Searching crystals with the zinc-blende structure for a target lattice parameter a

Among 15 crystals with the zinc-blende structure, the aim is to find a crystal with a lattice parameter a of 6.06 Å, within 0.08 Å. The calculations use r2SCAN in VASP 6.6.1 and treat one candidate at a time. For every candidate, the mean atomic mass is known in advance. The values are as follows.

```
candidate,mean atomic mass (u)
InBi,161.9
AuBr,138.4
GeC,42.3
WN,98.9
InS,73.4
ZrN,52.6
ScAs,59.9
LaAs,106.9
CuI,95.2
NiSe,68.8
SnC,65.4
GaSi,48.9
AlAs,51.0
AlSb,74.4
SrO,51.8
```

The search is guided by earlier results for crystals with the zinc-blende structure, in which those with a higher mean atomic mass mostly also have a larger lattice parameter a.

For the first candidate, LaAs, the calculated lattice parameter a is 6.80 Å.

With the value too high, a candidate with a lower mean atomic mass follows. NiSe, whose mean atomic mass is 68.8 u, gives 5.28 Å.

A straight line through the last two results puts the target at a mean atomic mass of about 88.4 u. Of the candidates left, CuI comes nearest (95.2 u), and it gives 6.02 Å.

The search ends here, as this crystal is the one that was looked for.